## Finding the right strain along [0001] under uniaxial stress for a chosen transverse strain in BaTiO3 (R3m)

The question here is which strain along [0001] under uniaxial stress brings the transverse strain of BaTiO3 (R3m) to -0.086 %, within 0.020 %. We answer it with PBE calculations in VASP. The possible settings are -2, -1, +1 and +2 %. Runs at other values are not an option.

The search opens at -1 %, with a result of 0.092 %. The value so far is too high. Since a crystal that is stretched in one direction usually shrinks across it, the next setting to try is +2 %, which gives -0.148 %. A straight line through the last two runs reaches the target at about +1.2 %. The nearest available setting is +1 %, which gives -0.079 %. This meets the target of -0.086 % within the tolerance, so no further runs are needed. In all, the search took three runs.